This memo describes a search for the biaxial strain in the (001) plane at which Co9S8 (Fm-3m) has a volume per atom of 13.32 Å³, within 0.03 Å³. Each run is a calculation with PET-OMAD-S in UPET. Only the settings -2, -1, 0, +1 and +2 % can be used for the calculations.

Starting at +2 %, the calculation gives 13.49 Å³. So far the result is too high. It is known that stretching a crystal usually gives it more volume, and this points to 0 % as the next setting. That run gives 13.15 Å³. A straight line through the last two runs reaches the target at about +1.0 %. The nearest available setting is +1 %, which gives 13.31 Å³. That is within the accepted range of the target, so the search finishes here.